### Which of the crystals that contain indium has the wanted elastic constant C33

We search 12 crystals that contain indium for an elastic constant C33 of 265.19 GPa, allowing 4.00 GPa. The candidates are calculated one after another with PET-OMat-S, using UPET 0.3.1. We begin from earlier calculations, which give the following mean nearest-neighbour distance for the candidates.

```
candidate,structure,mean nearest-neighbour distance (Å)
Y3Al2InN6,P31m,2.041
InNi2Au,P4/mmm,2.712
Al2In5As3P4,R3m,2.539
Ga3In3WO12,R3,1.976
In2Fe3,R-3m,2.575
In3Ni6CuAg2,P-6m2,2.560
CaIn2Si2,P4mm,2.809
Ga2InAs3,P3m1,2.518
MnIn2Ni,P4/mmm,2.760
Al2InBAs4,P3m1,2.371
Ga2InAsN2,P3m1,2.066
Ca4Mn2In2O11,P4/mmm,2.090
```

The choice is guided by earlier results for crystals that contain indium, in which a larger mean nearest-neighbour distance mostly comes with a lower elastic constant C33.

The search starts with Ga2InAs3, which gives 112.50 GPa.

To bring the value up, we pick a crystal whose mean nearest-neighbour distance is smaller: Ga3In3WO12, at 1.976 Å. The result is 265.44 GPa.

This is the crystal we were looking for, so the search ends here.